Adjusting pressure to reach a target lattice parameter a in H9C14NO (P2_1/c)

Target for this search: a lattice parameter a of 21.10 Å for H9C14NO (P2_1/c), within 0.02 Å, set by choosing the pressure. The runs are done with rVV10 in VASP 6.6.1. Runs are possible only at the following settings: 0, 1.5, 3, 4.5 and 6 GPa.

The first run, at 0 GPa, gives 21.21 Å.

So far the result is too high. It is known that pressure usually shortens the lattice parameters. Following this, the search moves to 1.5 GPa and obtains 21.09 Å. After two runs, 1.5 GPa gives 21.09 Å, which is close enough to 21.10 Å.